Using the unnamed code with PBEsol, candidates among 10 crystals of space group I4/mmm are calculated one by one until one has a phonon-limited resistivity at 300 K of 9.7 μΩ cm, within 0.3 μΩ cm.

Each candidate already has a calculated Fermi velocity. These are:

| candidate | mean Fermi velocity (×10⁵ m/s) |
|---|---|
| Cu3Pd | 7.78 |
| InNi2Cu | 6.54 |
| TaNi3 | 4.37 |
| Cu3Au | 10.23 |
| Cu3Ag | 10.93 |
| HfAl2 | 5.70 |
| HfAl3 | 6.42 |
| Ag3Pd | 9.84 |
| Au3Pd | 9.18 |
| NbMo2 | 7.59 |

Choice of candidate uses a trend from earlier results: among crystals of space group I4/mmm, those with a higher Fermi velocity mostly have a lower phonon-limited resistivity at 300 K.

1. Run 1 is Cu3Au. Result: 2.6 μΩ cm.
2. To bring the value up, Cu3Pd is chosen (Fermi velocity 7.78 ×10⁵ m/s, lower). Result: 2.1 μΩ cm.
3. Cu3Pd does not fit the trend and moves the value away from the target. The Fermi velocity cannot be the whole story. To bring the value up, TaNi3 is chosen (Fermi velocity 4.37 ×10⁵ m/s, lower). Result: 9.4 μΩ cm.

That matches. Search done after three runs.